To establish the pressure that gives CoPd (R-3m) a change in volume per atom of -5.61 % (tolerance 0.20 %), a series of SevenNet-l3i5 calculations was performed with SevenNet. Runs are available at 3, 6, 9 and 12 GPa and at no other settings.

The first calculation, at 9 GPa, gave -4.37 %.

As this exceeds the target and the direction of change was not yet known, we performed a further calculation at 6 GPa, which yielded -3.03 %.

The last two results, joined by a straight line, point to about 11.8 GPa. A calculation at the nearest available setting, 12 GPa, gave -5.61 %.

The result is within the tolerance, and no further runs were needed. In total the search took three runs.